The question is which strain along [110] under uniaxial stress brings the band gap of YSc2InN4 (I4/mmm) to 0.48 eV, within 0.01 eV. Calculations with PBE in CP2K answer it. Runs are available only at -4.5, -3, -1.5 and 0 %.

First run, at 0 %: 0.70 eV. Run one sat at the edge of the available settings and came out too high. With one side left to search, -3 % is next. Result: 0.57 eV. A straight line through the last two runs reaches the target at about -5.1 %. The nearest available setting, -4.5 %, gives 0.48 eV. The target is 0.48 eV, and this result is within tolerance. The search ends after three runs.